Zn3Te2S (Cm): finding the biaxial strain in the (010) plane for a given volume per atom

Target: a volume per atom of 25.78 Å³ for Zn3Te2S (Cm), within 0.10 Å³. Variable: biaxial strain in the (010) plane. Method: PBE in GPAW. The calculations can be done at -3, -1.5, 0, +1.5 and +3 % and at no other setting.

Start at 0 %. Result: 26.00 Å³. Because stretching a crystal usually gives it more volume and the current value is too high, the next setting to try is -3 %. This yields 25.03 Å³. The target lies between the results at -3 % and 0 %. The next run is at -1.5 %, between them. It gives 25.50 Å³. Neighbouring settings -1.5 % and 0 % bracket the target 25.78 Å³. Both results miss the tolerance. So no available setting works. The nearest result belongs to 0 %: 26.00 Å³. Interpolating linearly gives about -0.7 %.